The aim is to locate the pressure for which the volume per atom of TaNbS5 (Imma) comes to 24.27 Å³ within 0.03 Å³, using PBE in VASP. Keep in mind that the available settings are limited to 0, 0.5, 1, 1.5 and 2 GPa.

The first run, at 1.5 GPa, gives 24.40 Å³. The value so far is too high, and since pressure lowers the volume per atom, the next setting to try is 2 GPa, which gives 24.25 Å³. That is within the tolerance of the target, so the search stops here. If the value is to be 24.27 Å³ exactly, interpolation between the runs gives about 1.933 GPa.